**Finding a prescribed ionisation energy within films with (110) faces that contain oxygen**

Among 9 films with (110) faces that contain oxygen, we seek one with an ionisation energy of 7.732 eV (within 0.100 eV). Candidates are calculated singly, with r2SCAN in VASP, until one meets this. The calculations use structures that had previously been relaxed with PBEsol.

The following table shows the band gap of the candidates, as found in earlier calculations.

| candidate | crystal structure | film | band gap (eV) |
|---|---|---|---|
| Ta2O5(110) | Cmmm | 11.1 Å | 2.838 |
| Zr3W2O10(110) | – | 7 Å, W at the surface | 0.792 |
| KTi2AlO6(110) | Amm2 | 6.4 Å | 0.725 |
| CaSO4(110) | F-43m | 6.0 Å | 5.935 |
| Zn2SO(110) | P4/mmm | 9.5 Å | 1.072 |
| ZrSiO4(110) | F-43m | 8.8 Å | 1.459 |
| Lu2Si2O7(110) | C2/m | 15.8 Å | 4.839 |
| La2YCu3O6(110) | C2/m | 7.2 Å | 2.674 |
| MgO(110) | rock salt | 11.9 Å | 2.667 |

Within films with (110) faces that contain oxygen, earlier calculations suggest that a larger band gap usually comes with a higher ionisation energy. That tendency guides which candidate is tried next.

Starting with KTi2AlO6(110), we obtain an ionisation energy of 3.984 eV.

As the result lies below the target, the next choice is CaSO4(110), with a larger band gap of 5.935 eV. It gives 7.796 eV.

Since this agrees with 7.732 eV, the crystal sought has been found, after two runs.